We want the share of Sn replaced by Ge at which SiSn (zinc blende) has a shear modulus of 29 GPa, give or take 1 GPa. I used GFN1-xTB in tblite 0.8.0 to find it. The settings available to me are 0, 50, 75 and 100 %, and nothing in between.

The first run, at 0 %, gives 24 GPa. Since the first run already used a setting at the end of the range, there was nowhere to go but back. Its value had been too low. I moved to 75 %. That run gives 34 GPa.

Drawing a straight line through the last two points puts the target near 38 %. The nearest setting I can use is 50 %. It gives 29 GPa. This is close enough to 29 GPa. The search ends after three runs.